## Screening crystals that contain cadmium for a target Young's modulus

The question is which of 15 crystals that contain cadmium has a Young's modulus of 106.8 GPa, within 3.0 GPa. I calculate the Young's modulus with MACE-MPA-0 in MACE, one candidate at a time.

For each candidate, the volume per atom is known from earlier calculations:

<table>
<tr><th>candidate</th><th>structure</th><th>volume per atom (Å³)</th></tr>
<tr><td>Y2ZrCdO6</td><td>P2_1/c</td><td>14.228</td></tr>
<tr><td>CdPdO2</td><td>P4/mmm</td><td>12.635</td></tr>
<tr><td>CdCu2GeTe4</td><td>P1</td><td>30.089</td></tr>
<tr><td>MgZn8CdO10</td><td>P3m1</td><td>12.791</td></tr>
<tr><td>CdAgAsO4</td><td>Cmcm</td><td>14.233</td></tr>
<tr><td>CdSnPb4Te6</td><td>P-3m1</td><td>33.773</td></tr>
<tr><td>HgCdTe2</td><td>P4/mmm</td><td>29.396</td></tr>
<tr><td>MnCd2SiO6</td><td>Fm-3m</td><td>10.204</td></tr>
<tr><td>Al3InCd2O8</td><td>Cm</td><td>11.765</td></tr>
<tr><td>Zn5Cd2Ni5</td><td>P-3m1</td><td>14.614</td></tr>
<tr><td>Mg3Zn2CdSe6</td><td>P3m1</td><td>26.514</td></tr>
<tr><td>MgZn4Cd3O8</td><td>Pm</td><td>13.994</td></tr>
<tr><td>Zn4CdSeS4</td><td>R3m</td><td>22.061</td></tr>
<tr><td>Mg2ZnCdSe4</td><td>Cm</td><td>27.048</td></tr>
<tr><td>MgCd2CoO4</td><td>Cm</td><td>14.549</td></tr>
</table>

Earlier results for crystals that contain cadmium show that those with a larger volume per atom mostly have a lower Young's modulus. This relation guides the choice among the candidates. For MgZn8CdO10, the first candidate, I get 98.8 GPa. Below the target, so next comes Al3InCd2O8, whose volume per atom is smaller at 11.765 Å³. It gives 127.4 GPa. Above the target, so next comes CdPdO2, whose volume per atom is larger at 12.635 Å³. It gives 101.6 GPa. Search status: ended without a candidate. The guiding rule, applied to the results so far, places the wanted volume per atom between 11.765 Å³ and 12.635 Å³. None of the candidates I have not yet tried lies in that window. For reference, the closest value I obtained was 101.6 GPa, for CdPdO2.